Reaching a set mean nearest-neighbour distance in La2Al2InSb (Imm2) by varying the biaxial strain in the (001) plane

Which biaxial strain in the (001) plane puts the mean nearest-neighbour distance of La2Al2InSb (Imm2) at 2.825 Å, within 0.002 Å? Calculations with PBEsol in VASP settle it. Runs are only available at -3, -2, -1 and 0 %.

Starting at −3 %: 2.815 Å. The value is too low, and since stretching a crystal usually moves its atoms apart, the next run uses −1 %. It gives 2.838 Å.

A linear estimate from the last two runs points to about −2.1 %, so I ran the nearest setting, −2 %: 2.826 Å. Close enough to 2.825 Å, so that ends the search after three runs.